## A target density among crystals that contain silicon

Among 13 crystals that contain silicon, we look for a density of 10.023 g/cm³, within 0.300 g/cm³. Calculations with revTPSS in VASP handle one candidate at a time. Each candidate comes with a known mean atomic mass:

```
candidate       structure  mean atomic mass (u)
Ag2HgSi             F-43m                   111
Si3Sn                R-3m                    51
HfMoSiC               R3m                    79
SiC              wurtzite                    20
SiSn             wurtzite                    73
Co2Ni6Si3Ge          P3m1                    52
Si4GeSn3               P2                    68
Si3GeO8              C2/m                    24
Si5SnN8              R-3m                    27
Hf2SiGeO8           I-4m2                    49
HfCoNiSi2           I-4m2                    70
BaSi2              P4_132                    64
PtIrSi       half-Heusler                   138
```

Past calculations on crystals that contain silicon point to a trend. A higher mean atomic mass mostly comes with a higher density. This guides the choice of candidates.

The search opens with Si3Sn. Its density is 3.398 g/cm³. That is too low, so the next candidate should have a higher mean atomic mass. The choice is Ag2HgSi, whose mean atomic mass is 111 u. It gives 10.344 g/cm³. The result is too high. The next pick is HfMoSiC, with a lower mean atomic mass of 79 u. It returns 9.300 g/cm³. What the search needed was a crystal with a mean atomic mass between 79 u and 111 u. Both the results so far and the rule guiding the search point to that range. Among the candidates not yet tried, none lies inside it. Ag2HgSi came nearest, with 10.344 g/cm³.